Finding the right biaxial strain in the (0001) plane for the minimum direct gap of Al2O3 (R-3c)

To find the biaxial strain in the (0001) plane at which Al2O3 (R-3c) has a minimum direct gap of 5.99 eV (within 0.03 eV), I did a series of PBE runs with GPAW 26.7.0. The set-up only allows runs at -1, -0.5, 0, +0.5 and +1 %, so I can't check any intermediate values.

At 0 %, the starting point, the result was 5.87 eV. That is below the target. To see which way the value moves, a second run was needed, and at +0.5 % it gave 5.72 eV.

Drawing a straight line through the last two results gives about -0.40 % for the target. The closest setting I could use was -0.5 %, and there the result was 5.99 eV. That falls within the tolerance, so no further runs were needed.